Find the biaxial strain in the (001) plane at which ZrHf4C2N3 (Imm2) has a density of 11.68 g/cm³, within 0.02 g/cm³. The runs use PBE in GPAW 26.7.0. The search is restricted to -1, -0.5, 0, +0.5 and +1 %, since no other settings can be run.

Run 1, at 0 %, gives 11.85 g/cm³. With the value too high and given that stretching a crystal usually lowers its density, the search moves to +0.5 %. Result: 11.77 g/cm³.

The last two runs, joined by a straight line, meet the target at about +1.06 %. At +1 %, the nearest setting, the result is 11.68 g/cm³. The result meets the target 11.68 g/cm³ within the tolerance, so no further run is needed.